This section searches for the biaxial strain in the (110) plane that gives Li2O (antifluorite) a minimum optical phonon frequency of 420.4 cm⁻¹, with a tolerance of 3.0 cm⁻¹. All runs use rigid-ion Morse, as implemented in LAMMPS. The available settings are limited to 0, +1.2, +2.4 and +3.6 %.

A first calculation at 0 % gives 487.4 cm⁻¹. The value from the first run, at the end of the range, is too high. The search therefore continues on the one remaining side with +2.4 %, which yields 443.0 cm⁻¹. A straight line through the two latest runs meets the target at roughly +3.6 %. The next run is therefore at +3.6 %, the nearest available setting, giving 420.0 cm⁻¹. The result lies within the tolerance, so the search stops here.